To find where the Fermi velocity of TiNbN2 (P-6m2) comes to 3.677 ×10⁵ m/s, within 0.004 ×10⁵ m/s, we vary the strain along [0001] under uniaxial stress and calculate each setting with PBEsol in Quantum ESPRESSO 7.5. Only the settings 0, +1, +2 and +3 % are available for calculation.

The first run, at 0 %, gives 3.761 ×10⁵ m/s. No setting lies past the first one, and that first run gives a value that is too high. The search therefore turns to the remaining side and tries +1 %, which produces 3.742 ×10⁵ m/s. Still short of the target, we push on to +2 %, which returns 3.716 ×10⁵ m/s. A linear estimate from the last two results points to about +3.5 %. We run the closest setting, +3 %, and get 3.678 ×10⁵ m/s. This one is within the tolerance, and the search finishes.

Here are all the runs, in the order they were made.

| strain (%) | mean Fermi velocity (×10⁵ m/s) |
|---|---|
| 0 | 3.761 |
| 1 | 3.742 |
| 2 | 3.716 |
| 3 | 3.678 |